Problem: which of 16 crystals of space group Pm-3m that contain tellurium has a formation energy of -1.36 eV/atom, within 0.07 eV/atom? We calculate the formation energy one candidate at a time, with PBEsol in Quantum ESPRESSO.

Earlier calculations provide one number per candidate, the volume per atom. The table shows them.

| candidate | volume per atom (Å³) |
|---|---|
| SrPb3Te4 | 34.1 |
| Ca4Te3S | 29.1 |
| Li3SbTe4 | 25.5 |
| Pb4Te3S | 31.6 |
| Sn3PbTe4 | 31.5 |
| Pb4Te3Se | 32.1 |
| Sr3PbTe4 | 35.5 |
| SrCa3Te4 | 32.5 |
| TeSe7 | 22.8 |
| Li3VTe4 | 25.6 |
| Sr4TeS3 | 29.2 |
| SnPb3Te4 | 32.7 |
| BaSr3Te4 | 37.7 |
| Ca4Te3Se | 29.8 |
| Ba3SrTe4 | 40.6 |
| Li3TaTe4 | 24.8 |

Among crystals of space group Pm-3m that contain tellurium, a larger volume per atom mostly goes with a lower formation energy. This is known from earlier results. It helps us choose the next candidate. Step 1: calculate SrPb3Te4. The result is -0.70 eV/atom. Too high. Next comes BaSr3Te4, with a larger volume per atom of 37.7 Å³. It yields -1.73 eV/atom. A linear estimate from the last two results suggests a volume per atom of about 36.4 Å³. Among those left, Sr3PbTe4 is nearest, at 35.5 Å³. Its result is -1.38 eV/atom. That is close enough to -1.36 eV/atom. This crystal is our answer.